### Memo: band gap requirement and candidate selection among crystals that contain gallium

Using ABINIT with G0W0@PBE, 10 crystals that contain gallium are screened one at a time for a band gap of 0.81 eV, within 0.06 eV. All geometries come from an earlier relaxation with LDA.

For guidance, the table gives the already known mean atomic mass of every candidate.

| candidate | structure | mean atomic mass (u) |
|---|---|---|
| GaAlP2 | P3m1 | 39.7 |
| GaInN2 | P3m1 | 53.1 |
| GaBSbP | P3m1 | 58.3 |
| Ga2InN3 | P3m1 | 49.4 |
| Ga2CS | P3m1 | 45.9 |
| ScGa2N3 | P3m1 | 37.7 |
| Al2GaP3 | P3m1 | 36.1 |
| AlGaSbAs | P3m1 | 73.3 |
| Ga2AsP | P-4m2 | 61.3 |
| AlGaSbP | P3m1 | 62.4 |

As earlier results for crystals that contain gallium show, a higher mean atomic mass usually means a smaller band gap. Candidates are chosen with this in mind. Run 1: Al2GaP3, with 2.18 eV. Too high. Moving to a higher mean atomic mass, the next candidate is GaBSbP (58.3 u), which gives 1.23 eV. Next, AlGaSbP, picked for its higher mean atomic mass of 62.4 u because the last value was too high. It returns 0.76 eV. Target of 0.81 eV met. This crystal is the one the search was after.